Searching crystals that contain nitrogen for a target minimum direct gap

The aim was to find, among 15 crystals that contain nitrogen, a crystal whose minimum direct gap equals 4.66 eV to within 0.10 eV. Each candidate was calculated in turn using RPBE in SIESTA. Structural relaxation had been performed separately, using PBE, before the properties were calculated. For each candidate the mean atomic mass is already available, and the values are listed below.

\begin{tabular}{lrr}
\hline
candidate & structure & mean atomic mass (u) \\
\hline
Y3InN4 & R-3m & 54.70 \\
Al2GaIn3N6 & P3m1 & 46.02 \\
Sc3InN4 & P-6m2 & 38.21 \\
Sc2Al3BN6 & P3m1 & 22.14 \\
Sc3In3B2N8 & P3m1 & 38.31 \\
Sc5Al2N7 & R-3m & 26.91 \\
ZnSiN2 & P3m1 & 30.37 \\
ScInN2 & R-3m & 46.95 \\
GaInN2 & Pmn2\_1 & 53.14 \\
YSc4Al2InN8 & Cm & 34.35 \\
Y9Sc2InN12 & C2/m & 48.87 \\
Si3N4 & P31c & 20.04 \\
ScAl3Ga2N6 & C2/m & 29.12 \\
Li16Ta2N8O & R-3 & 22.26 \\
Sc5InN6 & C2/m & 35.30 \\
\hline
\end{tabular}

For crystals that contain nitrogen, previous calculations indicate that those with a higher mean atomic mass mostly have a smaller minimum direct gap, and the next candidate was chosen on this basis.

1. For the first candidate, ScInN2, the calculation gave 1.45 eV.
2. The result lies below the target. The next candidate, Sc2Al3BN6, has a lower mean atomic mass (22.14 u) and gave 2.28 eV.
3. With the result below the target, the search moved to Si3N4, whose mean atomic mass is lower at 20.04 u, and obtained 4.72 eV.

This crystal thus satisfies the target of 4.66 eV and concludes the search.